Which of 13 crystals that contain selenium has a band gap of 1.9 eV, within 0.1 eV? The band gap is calculated for one candidate at a time with PBE+D3 in CP2K. Structural relaxation was done beforehand with PBEsol, a different method from that of the calculations themselves. The table below gives the mean atomic mass of every candidate, which is known in advance.

| candidate | structure | mean atomic mass (u) |
|---|---|---|
| ZnHgSeS | R3m | 94.3 |
| MgZnCdSe3 | P3m1 | 73.2 |
| NaLiAl2Se4 | C222_1 | 50.0 |
| Zn4Cd8Te4Se3S5 | P1 | 86.2 |
| AlGaIn2Se6 | P-6m2 | 80.0 |
| Ga2Se3 | P6_122 | 75.3 |
| NaLiGa2Se4 | C222_1 | 60.7 |
| Zn2Cd4Se3S3 | P3m1 | 76.1 |
| Zn4Cd8Te4Se5S3 | P1 | 90.1 |
| Al3InHg2Se8 | C2 | 87.8 |
| Na2Li2SeO | R3m | 25.8 |
| NaLiIn2Se4 | C222_1 | 71.9 |
| Zn2Cd2TeSe3 | Cm | 90.0 |

For crystals that contain selenium, earlier results suggest that the band gap is mostly smaller where the mean atomic mass is higher. The choice of candidates follows this trend.

The first candidate is Zn4Cd8Te4Se3S5, with a band gap of 0.7 eV. Too low, so NaLiGa2Se4 is tried next, with a lower mean atomic mass of 60.7 u. Its result is 1.9 eV. That matches the target of 1.9 eV, and the search stops with this crystal.